The pressure is varied until the band gap of NaCl (rock salt), calculated with HSE06@PBE in GPAW 26.7.0, lies within 0.030 eV of 6.912 eV. The structures were relaxed beforehand with r2SCAN. Calculations are available only at 0, 1, 2, 3 and 4 GPa.

The search starts at 0 GPa, which gives 6.512 eV. Too low at the end of the range: the first run leaves only one side to search. Running 1 GPa next gives 6.658 eV. A linear estimate from the last two runs puts the target near 2.7 GPa. The closest available setting is 3 GPa, which gives 6.915 eV. The search therefore ends, since the result is within the tolerance.